Finding a crystal with a given work function among films with (10-10) faces that contain germanium

Calculations with PBE in GPAW were used to find, among 12 films with (10-10) faces that contain germanium, one whose work function is 4.37 eV, within 0.04 eV. One candidate was calculated at a time. The mean nearest-neighbour distance of each candidate is known from earlier calculations and is listed below.

\begin{tabular}{lrrr}
\hline
candidate & crystal structure & film & mean nearest-neighbour distance (Å) \\
\hline
Zr3SiGe2(10-10) & – & 10 Å, Si at the surface & 2.71 \\
Ba3Al3SiGe2(10-10) & R32 & 6.6 Å & 2.80 \\
Fe3Si2Ge(10-10) & – & 7 Å, Ge at the surface & 2.36 \\
Zr3AlGe2(10-10) & – & 10 Å, Al at the surface & 2.74 \\
GeSn(10-10) & NiAs type & 7.1 Å & 2.88 \\
ZrGe(10-10) & – & 10 Å, Ge at the surface & 2.73 \\
Ni2Ge3(10-10) & P-3m1 & 3.5 Å & 2.33 \\
GeSnCl(10-10) & – & 8 Å, H-capped, Cl at the surface & 2.38 \\
Pt2Ge(10-10) & P-62m & 5.9 Å & 2.48 \\
FeGe(10-10) & P6/mmm & 10.0 Å & 2.44 \\
CoGe2(10-10) & CdI2 type & 7.9 Å & 2.32 \\
CuAuGe2(10-10) & P-3m1 & 3.4 Å & 2.47 \\
\hline
\end{tabular}

For films with (10-10) faces that contain germanium, a larger mean nearest-neighbour distance has been found in earlier results to go mostly with a smaller work function. The choice was guided by this.

1. For Ba3Al3SiGe2(10-10), the first candidate, the work function came out as 3.18 eV.
2. Too low a result was obtained, and the next candidate, GeSnCl(10-10), was picked for its smaller mean nearest-neighbour distance of 2.38 Å. Its result is 5.89 eV.
3. Too high a result was obtained, and the next candidate, Zr3AlGe2(10-10), was picked for its larger mean nearest-neighbour distance of 2.74 Å. Its result is 4.06 eV.
4. A linear estimate from the last two results places the target at a mean nearest-neighbour distance of about 2.68 Å. The nearest remaining candidate is Zr3SiGe2(10-10), at 2.71 Å, which gave 4.36 eV.

A value of 4.36 eV was obtained for Zr3SiGe2(10-10), which meets the target of 4.37 eV. Four runs were needed in all.